**Sifting through crystals of space group P3m1 that contain sulfur in pursuit of a given longitudinal speed of sound**

Which of 10 crystals of space group P3m1 that contain sulfur has a longitudinal speed of sound of 2.821 km/s, to within 0.050 km/s? To find out, the longitudinal speed of sound is calculated for one candidate at a time with PET-OMat-S in UPET.

What we do know beforehand is the mean atomic mass of every candidate, as follows.

```
candidate    mean atomic mass (u)
MgCdSnS3                    58.60
Ge3TeSeS                    76.09
GaCuSeS                     61.08
ZnHg2Te2S                  125.64
Mg5Zn3SeS7                  38.82
Zn3Te2S                     80.57
MgCd2Se2S                   73.19
Zn5HgS6                     59.99
Mg3Hg3SeS5                  76.16
Na12Zn2SeS7                 32.27
```

Previous results for crystals of space group P3m1 that contain sulfur suggest a useful rule: where the mean atomic mass is higher, the longitudinal speed of sound is mostly lower. The search makes use of this. First up is Na12Zn2SeS7: its longitudinal speed of sound comes out at 4.462 km/s. Too high, so we turn to a higher mean atomic mass, choosing Zn3Te2S (80.57 u), which gives 3.970 km/s. To bring the value down, the next choice has a higher mean atomic mass: ZnHg2Te2S, at 125.64 u, giving 2.822 km/s. That settles it: this is the crystal that meets the target of 2.821 km/s.